This search looks for the biaxial strain in the (110) plane that gives Si (diamond) a density of 2.243 g/cm³, within 0.005 g/cm³. All runs use SCC-DFTB in DFTB+. Runs can only be done at the following settings: -1.6, -0.8, 0, +0.8 and +1.6 %.

Our first run is at −1.6 %, with a result of 2.346 g/cm³. Given that stretching a crystal usually lowers its density, and with the last value too high, the search moves on to 0 %. That run gives 2.293 g/cm³. A linear estimate based on the last two runs lands at about +1.51 %. The run at the nearest setting, +1.6 %, gives 2.240 g/cm³. That lands within the tolerance, so we are done after three runs.